For Sc2Sb2Te3Se3 (Pm), I determine with LAK calculations in VASP 6.6.1 the pressure at which the minimum direct gap comes to 0.483 eV within 0.007 eV. Before these calculations, I relaxed the crystal structures with a different method, r2SCAN+D3(BJ). The settings available to me were 0, 1, 2 and 4 GPa, and I have no results in between.

At 0 GPa, the first calculation yields 0.558 eV. My first result, obtained at one limit of the settings, exceeded the target. With only one direction left to explore, I ran 1 GPa next and obtained 0.522 eV. From a linear estimate based on the last two runs, I expect the target near 2.1 GPa. I run the closest available setting, 2 GPa, and obtain 0.486 eV. The result agrees with 0.483 eV within the tolerance, which concluded the search. In total I made three runs.